The biaxial strain in the (001) plane at which the density of ZrVMoSi6 (P2) equals 5.24 g/cm³ within 0.01 g/cm³ is sought. Calculations are carried out with PBEsol in VASP. Runs are possible at the following settings only: -0.8, 0, +0.8 and +1.6 %.

The initial setting is 0 %, for which the calculation gives 5.37 g/cm³.

The next setting is +0.8 %, since the value so far is too high and stretching a crystal usually lowers its density. The run with +0.8 % returns 5.30 g/cm³.

From a linear estimate based on the last two results, the target is expected near +1.49 %. The closest setting that can be used is +1.6 %, where 5.24 g/cm³ is obtained.

This is within the tolerance around the target of 5.24 g/cm³, and the search is ended after three runs.

The runs are summarized in the following table in chronological order.

```
strain (%)	density (g/cm³)
0	5.37
0.8	5.30
1.6	5.24
```